Locating a specified band gap among crystals that contain hafnium

Objective: identify which of 11 crystals that contain hafnium has a band gap of 4.888 eV, within 0.200 eV. The band gap is calculated with PBE in VASP, one candidate at a time. For each candidate, formation energy is already available from earlier calculations:

| candidate | structure | formation energy (eV/atom) |
|---|---|---|
| BaHfAl4Au4 | P4mm | -0.47 |
| HfTiV2S8 | Cmm2 | -0.98 |
| Hf4GeSnN8 | Pm | -0.95 |
| Sc2HfSiO7 | Cm | -3.30 |
| SrHfSb2Se2 | P4mm | -0.92 |
| ZrHfSiGeO8 | Cm | -2.73 |
| BaSrHfTiO6 | Pmm2 | -3.26 |
| Hf2WMoN4 | P4mm | -0.88 |
| HfO2 | C2/m | -3.53 |
| HfTi2Si3C6 | Cm | -0.10 |
| HfCo2MoSi2 | Pmc2_1 | -0.70 |

Earlier results for crystals that contain hafnium show that a higher formation energy mostly goes with a smaller band gap. This guides the choice among crystals that contain hafnium. Hf4GeSnN8 is calculated first. Its band gap is 1.195 eV. Since the value falls short of the target, HfO2 is chosen next for its lower formation energy of -3.53 eV/atom. Result: 4.870 eV. This crystal meets the target of 4.888 eV within tolerance. The search ends after two runs.